You wanted to know what biaxial strain in the (001) plane brings the strain normal to the plane of AgHgAsS3 (Cc) to -0.8 %, give or take 0.1 %. I ran PBE calculations in VASP to find out. Bear in mind that the only settings available for runs are -1, -0.5, +0.5 and +1 %.

At -0.5 %, the starting point, the result was 0.5 %. So far the value had come out too high. As a crystal that is stretched in a plane usually gets thinner across it, the sensible next step was +1 %, and that run gave -0.9 %. That falls within the tolerance, so no further runs were needed. Exactly -0.8 % would, by interpolation between the runs, correspond to about +0.893 %.